### Finding a target Debye temperature among crystals of three elements

Among 11 crystals of three elements, which one has a Debye temperature of 523.83 K, within 20.00 K? I find out with PET-OMat-S calculations in UPET 0.3.1, one crystal at a time. Below is the mean atomic mass of all candidates, known before the search.

```
candidate  structure  mean atomic mass (u)
NiCu2Ru           Cm                    72
MnRhS4        P2_1/c                    48
Cd5Se2S3       I-4m2                    82
Ga4Sb3P        P-43m                    84
LaAl2As2       P-3m1                    69
Li6SeC         P-6m2                    17
Zn3HgSe4       P-4m2                    89
Mg3Cu3As4      P-43m                    56
Al3SbAs2        Imm2                    59
Ga2InN3         P3m1                    49
ZrAlC2        P4/mmm                    36
```

In earlier results for crystals of three elements, the mean atomic mass and the Debye temperature mostly move in opposite directions: a higher mean atomic mass usually means a lower Debye temperature. I let this guide the search. My first calculation is for Zn3HgSe4, which gives 226.10 K. The result is below the target. I therefore choose Ga2InN3, with a lower mean atomic mass of 49 u, and get 512.50 K. This is the crystal I was after, which ends the search.